This section determines the biaxial strain in the (001) plane at which Cs2ZrI6 (Fm-3m) has an in-plane stress of 0.13 GPa, within 0.03 GPa, using PET-OMAD-S in UPET 0.3.1. Calculations can only be run at -1.6, -0.8, +0.8 and +1.6 %.

The search begins at -1.6 %, which gives -0.34 GPa. So far the value is too low. Since more stretching needs more tensile stress, the next setting lies on the side that corrects this, and -0.8 % gives -0.16 GPa. According to a straight line through the last two runs, about +0.49 % should meet the target. The run at +0.8 %, the closest setting, gives 0.12 GPa. This lies within the tolerance, and the search ends here.